Question: which of 11 crystals that contain nitrogen has a band gap of 3.5 eV, within 0.2 eV? The band gap is calculated for one candidate at a time, with r2SCANh in VASP. Before these calculations, all structures had been relaxed using PBEsol.

Candidates with their known mean atomic mass:

\begin{tabular}{lrr}
\hline
candidate & structure & mean atomic mass (u) \\
\hline
BN & wurtzite & 12.41 \\
ScN & zinc blende & 29.48 \\
YScAlN3 & P3m1 & 33.81 \\
Ge2N2O & Cmc2\_1 & 37.85 \\
Si3N4 & P6\_3/m & 20.04 \\
Y3Si6N11 & P4bm & 29.47 \\
AlN & zinc blende & 20.49 \\
Sc3AlN4 & P-6m2 & 27.23 \\
ScAl2N3 & P3m1 & 23.49 \\
Si3N4 & Fd-3m & 20.04 \\
AlN & rock salt & 20.49 \\
\hline
\end{tabular}

Guide for the choice: in earlier results for crystals that contain nitrogen, a higher mean atomic mass mostly comes with a smaller band gap.

Beginning with ScAl2N3 gives 4.1 eV. Since the value is too high, a crystal with a higher mean atomic mass is chosen next. This is Y3Si6N11, with 29.47 u, and it gives 4.2 eV. The result for Y3Si6N11 moved away from the target, against the rule of thumb. So the mean atomic mass is not all that counts. To bring the value down, YScAlN3 is chosen (mean atomic mass 33.81 u, higher). Result: 1.3 eV. The last two results, joined by a straight line, point to a mean atomic mass of about 30.52 u. Taking ScN, at 29.48 u, gives 3.5 eV. That matches. Search done after four runs.